For KSrCO3F (P-6m2), the question is which biaxial strain in the (0001) plane brings the band gap to 4.352 eV, within 0.005 eV. Runs with AM05 in Quantum ESPRESSO 7.5 settle it. Only a discrete set of settings can be examined here, namely -3, -2, -1 and 0 %.

At 0 %, the starting point, the result is 4.262 eV. The first run used a setting at one end of the available range, and its value came out too low. Only the settings on one side of it therefore remain, and the next is −2 %, which gives 4.328 eV.

A linear estimate from the last two runs places the target near −2.7 %. We take the nearest available setting, −3 %, and obtain 4.353 eV. The target of 4.352 eV is thus met within the tolerance, and the search ends.